## Hunting for a particular volume per atom among crystals that contain indium

Among 11 crystals that contain indium, is there one whose volume per atom comes to 10.8 Å³, within 0.8 Å³? The volume per atom of each candidate is worked out in turn, using MACE-MPA-0 in MACE.

For every candidate, the mean atomic mass is known in advance:

| candidate | structure | mean atomic mass (u) |
|---|---|---|
| Gd3Sc4InO12 | P3m1 | 47.92 |
| TaNbIn2O8 | P2 | 52.62 |
| Al2GaInP2N2 | Pm | 41.06 |
| AlGaIn2Sb4 | Pm | 101.67 |
| In6SbAs4P | R3 | 95.11 |
| In3SbAs2 | Cmc2_1 | 102.68 |
| Mg2Al2GaInO8 | Pm | 29.65 |
| AlInSe2 | P4/mmm | 74.94 |
| ScAlIn2O6 | R3 | 39.76 |
| ScIn2Cu3O6 | C2/m | 46.77 |
| AlIn3N4 | Pc | 53.43 |

Among crystals that contain indium, a higher mean atomic mass has usually gone hand in hand with a larger volume per atom. That pattern steers the search.

The first candidate is ScAlIn2O6, with a volume per atom of 11.7 Å³. Too high, so we turn to a lower mean atomic mass, choosing Mg2Al2GaInO8 (29.65 u), which gives 11.0 Å³. With 11.0 Å³, Mg2Al2GaInO8 hits the target of 10.8 Å³, after two runs in total.